The aim is to find the biaxial strain in the (010) plane at which MgZnO2 (Pmmn) has an in-plane stress of −6.95 GPa, to within 0.60 GPa. The runs use PBEsol in VASP 6.6.1. Only the settings -2, -1, +1 and +2 % are available, so the search is limited to these values.

The search opens with a run at −1 %, which gives −3.05 GPa. So far the result is too high. We know that more stretching needs more tensile stress, so the next run uses −2 %. It gives −6.56 GPa. That result is close enough to the target of −6.95 GPa, and we stop after two runs.